We search 9 crystals of space group R3m for a minimum direct gap of 2.27 eV, within 0.07 eV, calculating one candidate at a time with PBE in FLEUR. The structures we start from come out of an earlier relaxation with LDA, not with the method used here.

The mean atomic mass is known for each crystal, and we list it below:

```
candidate,mean atomic mass (u)
GeTe,100.1
Cd2SeS,84.0
Ga2CS,45.9
InAlN2,42.5
BaTiO3,46.6
Ga4InN5,46.4
ZnCdSe2,83.9
Mg2SeS,39.9
ScNbCo2Bi2,112.3
```

Earlier results for crystals of space group R3m show that those with a higher mean atomic mass mostly have a smaller minimum direct gap. We use that to pick which candidate to try. We begin with Ga4InN5 and get 0.80 eV. That is too low, so we pick a crystal with a lower mean atomic mass: Mg2SeS, at 39.9 u, which gives 2.87 eV. Fitting a straight line to the last two results, we land at a mean atomic mass of roughly 41.8 u. Among those left, InAlN2 is closest with 42.5 u, and it gives 0.95 eV. Here the search comes up empty. The rule and the data so far tell us to look for a mean atomic mass between 39.9 u and 42.5 u. We go through the remaining candidates, and none of them lies there. Of all the results, the value for Mg2SeS, 2.87 eV, comes nearest.